We have been working through 9 crystals of space group R3m to find one with a transverse speed of sound of 3.99 km/s, within 0.07 km/s, by calculating the transverse speed of sound of each candidate in turn with SevenNet-l3i5 in SevenNet. For each of the candidates, the mean nearest-neighbour distance is available from previous calculations, as shown below.

```
candidate    mean nearest-neighbour distance (Å)
ZrTaSiC                                     2.36
TiNbSiC                                     2.29
Zn3Cd2Se2S3                                 2.44
Ga6InSb5P2                                  2.56
Zn2In2CdO6                                  2.07
Zr2Hf2CN2                                   2.28
Hf2Nb2CrC5                                  2.22
Cd5Te2SeS2                                  2.67
Si3Sn7                                      2.67
```

Earlier results for crystals of space group R3m show that those with a larger mean nearest-neighbour distance mostly have a lower transverse speed of sound, and this was used to guide the choice of candidates.

We began with Si3Sn7 and obtained a transverse speed of sound of 1.83 km/s. This is too low, so we turned next to a crystal with a smaller mean nearest-neighbour distance, namely Hf2Nb2CrC5, whose mean nearest-neighbour distance is 2.22 Å. It gave 3.96 km/s. That matches the target of 3.99 km/s, and the search was complete.